## Finding the biaxial strain in the (001) plane that gives ZrHf3O8 (Amm2) a desired band gap

The question here is at which biaxial strain in the (001) plane the band gap of ZrHf3O8 (Amm2) reaches 4.440 eV, within 0.020 eV. Calculations with PBE in CP2K 2026.2 are used to answer it. Calculations are available only at the following settings: -0.75, 0, +0.75 and +1.5 %.

The search opens with a run at 0 %, which gives 4.380 eV.

That falls short of the target. To learn which direction helps, we make a second run at +0.75 %, which gives 4.245 eV.

That moved away from the target. The next run is therefore on the other side, at -0.75 %, and gives 4.431 eV.

The result lies within the tolerance of the target value, so no further runs are needed.

Each run mentioned above appears in the table that follows, listed in the sequence in which it was made.

| strain (%) | band gap (eV) |
|---|---|
| 0 | 4.380 |
| 0.75 | 4.245 |
| -0.75 | 4.431 |